Finding a target change in volume per atom within sulfur-doped crystals

Using MACE-MPA-0 in MACE, I calculate the change in volume per atom of 10 sulfur-doped crystals one at a time until one gives 4.52 % within 0.20 %. I list below the distance to the site's neighbours of each candidate, as known from earlier calculations.

\begin{tabular}{lrrr}
\hline
candidate & crystal structure & defect & mean distance to neighbours (Å) \\
\hline
B3PN2 & P3m1 & S-doped, cell of 24 atoms & 1.89 \\
Mg2SiGeN4 & Pc & S-doped, cell of 32 atoms & 2.28 \\
MgSiN2 & Pna2\_1 & S-doped, cell of 32 atoms & 2.19 \\
Ta2NbN3 & P-6m2 & S-doped, cell of 24 atoms & 2.36 \\
YSc2N3 & Immm & S-doped, cell of 30 atoms & 2.51 \\
NaSnP & Cmc2\_1 & S-doped, +1\% biaxial strain in the (10-10) plane, cell of 24 atoms & 2.84 \\
LaCl3 & P6\_3/m & S-doped, cell of 24 atoms & 3.29 \\
MgSiO3 & Pnma & S-doped, cell of 40 atoms & 2.23 \\
Sc2GaIn2N5 & R3m & S-doped, cell of 40 atoms & 2.48 \\
AlAgO2 & R-3m & S-doped, cell of 52 atoms & 2.26 \\
\hline
\end{tabular}

Among sulfur-doped crystals, those with a larger distance to the site's neighbours have mostly shown a smaller change in volume per atom in earlier results. I relied on this when selecting candidates.

I start with S-doped Mg2SiGeN4, whose change in volume per atom comes out at 3.96 %. That is too low, so I take a crystal with a smaller distance to the site's neighbours next: S-doped MgSiN2, with 2.19 Å. It gives 4.45 %. This is the crystal I was looking for.